Here we search for the biaxial strain in the (001) plane that brings the density of LiZr2InNi (Cmmm) to 6.511 g/cm³ within 0.006 g/cm³, using PBE in VASP 6.6.1. Keep in mind that runs are possible only at -1, -0.5, 0, +0.5 and +1 %.

We start at 0 % and obtain 6.500 g/cm³.

At this point the value is too low. Recall that stretching a crystal usually lowers its density. Following this, we move to −1 %, which gives 6.561 g/cm³.

We now know the target falls between the results at −1 % and 0 %. At −0.5 %, a setting between them, we get 6.530 g/cm³.

No available setting meets the target. The neighbouring settings −0.5 % and 0 % bracket 6.511 g/cm³, yet neither result is within the tolerance. We keep 0 % as the closest, with 6.500 g/cm³, and note that a straight line between the two results crosses 6.511 g/cm³ at about −0.18 %.